# Which pressure gives SnPbTeS (P4/mmm) the wanted mean nearest-neighbour distance

At which pressure does the mean nearest-neighbour distance of SnPbTeS (P4/mmm) reach 3.0805 Å, within 0.0030 Å? optB88-vdW calculations in CP2K answer this. Calculations are available only at 0, 1, 2 and 3 GPa.

Starting at 0 GPa, the value is 3.1421 Å. The value so far is too high. Since pressure usually brings the atoms closer together, the next run uses 2 GPa, which gives 3.0990 Å. By a linear estimate the target lies at about 2.9 GPa. The run at 3 GPa, the nearest setting, gives 3.0801 Å. The result lies close enough to 3.0805 Å, within the tolerance, and the search is complete.